**Which share of Te replaced by S gives BiSb3Te4Se2 (single layer) the lattice parameter b I want**

This page records a search for the share of Te replaced by S that brings the lattice parameter b of BiSb3Te4Se2 (single layer) to 6.888 Å (tolerance 0.020 Å), using PBEsol in SIESTA. I have 0, 25, 50, 75 and 100 % to choose from when setting up runs, and nothing in between.

I began with 75 % and got 6.977 Å.

Too high so far. With only one point the direction is unclear, so the second run is at 100 %, giving 6.895 Å. This lies within the tolerance, which ends the search after two runs.